Choice of strain along [0001] under uniaxial stress for a target volume per atom in Ga3InO6 (R3)

We look for the strain along [0001] under uniaxial stress at which Ga3InO6 (R3) has a volume per atom of 10.78 Å³, within 0.01 Å³. The runs use PBE+D3(BJ) in SIESTA 5.4.2. Runs can be carried out at -1.2, 0, +1.2 and +2.4 % and at no other setting.

A first calculation at +2.4 % returns 10.92 Å³. With the value too high, the next setting is chosen on the side indicated by physics: stretching a crystal usually gives it more volume. This gives +1.2 %, with the result 10.84 Å³. A straight line through the last two runs reaches the target at about +0.3 %. The nearest available setting is 0 %, which gives 10.78 Å³. The tolerance is met, so no further run is needed.